# Matching a required volume per atom of SiGe4Sn3 (R3) through the biaxial strain in the (0001) plane

Using MACE-MPA-0 in MACE, we searched for the biaxial strain in the (0001) plane at which the volume per atom of SiGe4Sn3 (R3) came to 25.738 Å³, within 0.040 Å³. Runs were possible only at the settings -1, 0, +1 and +2 %, so the calculations were limited to these values.

I started at 0 %, which gave 25.190 Å³. At this point the value was too low. From physics, stretching a crystal usually gives it more volume. Following this, +1 % was run next and gave 25.463 Å³. A linear estimate based on the last two runs gave about +2.0 %. The run at the nearest available setting, +2 %, gave 25.739 Å³. The result was within the tolerance, and the search ended here after three runs.